Using rSCAN in VASP, we calculated the minimum direct gap of one candidate at a time, looking among 9 crystals of space group I4mm for a value of 2.40 eV within 0.07 eV. We took the crystal structures as previously relaxed with PBE. For every candidate, the mean atomic mass had been known beforehand. The table below gave it.

```
candidate  mean atomic mass (u)
SrMgTi2O6                  30.4
SrCaTi2O6                  31.9
SrTi2PbO6                  48.7
TaNbO5                     50.6
BaSrTi2O6                  41.7
TaVO5                      44.6
AlGaInN3                   42.3
YGaInN3                    52.6
ScGaInN3                   45.3
```

Among crystals of space group I4mm, earlier results showed that the minimum direct gap was mostly smaller where the mean atomic mass was higher. The search followed this trend.

1. For the first candidate, SrMgTi2O6, the calculation gave 2.93 eV.
2. Since the last result was too high, a candidate with a higher mean atomic mass was taken. For SrCaTi2O6 (31.9 u), 2.39 eV was obtained.

With the value inside the tolerance around the target of 2.40 eV, this crystal was the answer, found after two runs.